# The transverse speed of sound of crystals that contain nickel: a targeted search

We look for a crystal among 11 crystals that contain nickel whose transverse speed of sound is 1.967 km/s, to within 0.030 km/s. Each candidate is calculated separately with EAM, using LAMMPS 22 Jul 2025.

The following table gives the known mean atomic mass of the candidates.

```json
[
  {"candidate": "Co2NiPt (I4/mmm)", "mean atomic mass (u)": 92.91},
  {"candidate": "NiPd (Imma)", "mean atomic mass (u)": 82.56},
  {"candidate": "FeNi2Pt2 (R-3m)", "mean atomic mass (u)": 112.68},
  {"candidate": "Fe2CoNi4Pd (Pmma)", "mean atomic mass (u)": 63.98},
  {"candidate": "CoNi3Cu4 (R3m)", "mean atomic mass (u)": 61.15},
  {"candidate": "Fe2NiPt (Cmmm)", "mean atomic mass (u)": 91.37},
  {"candidate": "Ni2Pd (P-6m2)", "mean atomic mass (u)": 74.60},
  {"candidate": "Co2Ni3Pd (P3m1)", "mean atomic mass (u)": 66.73},
  {"candidate": "Co2NiPt (Pmmm)", "mean atomic mass (u)": 92.91},
  {"candidate": "Fe7Co5Ni2 (P2/m)", "mean atomic mass (u)": 57.35},
  {"candidate": "Ti2NiW (P4/mmm)", "mean atomic mass (u)": 84.57}
]
```

Earlier results for crystals that contain nickel show that those with a higher mean atomic mass mostly have a lower transverse speed of sound. This guides the choice of the next candidate.

We begin with Fe2CoNi4Pd. Result: 2.494 km/s. Since we are above the target, we move to a higher mean atomic mass. Fe2NiPt, at 91.37 u, gives 1.959 km/s. Hence this crystal is the one we set out to find, and the search ends.